I looked for the pressure that brings the Fermi velocity of ZrH2 (I4/mmm) to 4.606 ×10⁵ m/s, within 0.040 ×10⁵ m/s, using LDA in ABINIT. The calculations can only be done at 0, 5, 10 and 15 GPa. Any answer has to come from that set.

Starting at 10 GPa, the result is 5.106 ×10⁵ m/s. Too high. With only one point it isn't clear which way to move, so I tried 0 GPa next and got 4.582 ×10⁵ m/s. That sits within the tolerance of the target, so no further runs are needed. Total: two runs. For exactly 4.606 ×10⁵ m/s, interpolation between runs gives a setting of about 0.46 GPa.